Density of W2C (Pbcn) as a function of biaxial strain in the (001) plane

The runs below seek the biaxial strain in the (001) plane at which W2C (Pbcn) has a density of 16.661 g/cm³, within 0.020 g/cm³. All of them were carried out with MACE-MPA-0 in MACE 0.3.16. Because runs are possible only at -2.4, -1.6, -0.8 and 0 %, any setting outside this list lies beyond what the data set can address.

The initial run is made at 0 % and gives 16.538 g/cm³. The result up to here was too low. Given that stretching a crystal usually lowers its density, the appropriate next setting was -1.6 %, and it gave 16.801 g/cm³. From a straight line through the previous two points, the target should lie at about -0.75 %. The run at -0.8 %, the closest setting available, returns 16.667 g/cm³. That result lies close enough to the target of 16.661 g/cm³, and no further runs were needed.